Among 13 crystals of two elements, a crystal with a Debye temperature of 369.2 K, within 10.0 K, is sought. Each candidate is calculated in turn with PET-OMAD-S using UPET.

Values of mean nearest-neighbour distance for all candidates are available from previous calculations:

```
candidate  structure  mean nearest-neighbour distance (Å)
Ag2Sb           R-3m                                2.873
YZn             R-3m                                2.973
SiS2           I-42d                                2.141
CsF        rock salt                                2.973
VSi2          P6_222                                2.472
ZrSi       NiAs type                                2.727
MgAu       CsCl type                                2.818
Al3Ir           Pmm2                                2.650
Si9Sn            R3m                                2.369
GeS              R3m                                2.540
SiSn        wurtzite                                2.591
SiSn       NiAs type                                2.814
GaIr       CsCl type                                2.615
```

As a guide, earlier data on crystals of two elements show that the Debye temperature is mostly lower for those whose mean nearest-neighbour distance is larger. The calculation for YZn, chosen first, gives a Debye temperature of 193.7 K. Since the value falls short of the target, a crystal with a smaller mean nearest-neighbour distance is chosen next. This is ZrSi, at 2.727 Å, which gives 356.8 K. The linear estimate from the last two results is a mean nearest-neighbour distance of about 2.708 Å. Al3Ir, with 2.650 Å, is the nearest remaining candidate. Its result is 373.5 K. This matches the target within the tolerance, so this crystal is the one sought.